The task is to find the share of S replaced by Se that gives WS2 (single layer) a mean nearest-neighbour distance of 2.4324 Å. The result may differ from the target by 0.0050 Å. Each run uses SevenNet-0 in SevenNet 0.13.0. The only settings that can be computed are 0, 16.7, 66.7, 83.3 and 100 %.

The first run is at 66.7 %. It gives 2.4783 Å. The first value lies above the target. One run cannot tell which way to move. A second run at 100 % gives 2.5523 Å.

That step led away from the target. The next setting, 0 %, lies on the other side. It yields 2.4213 Å. Between 0 % and 66.7 % the value crosses the target. The next setting, 16.7 %, lies in that range. It yields 2.4342 Å. This is within the tolerance of the target. The search stops here.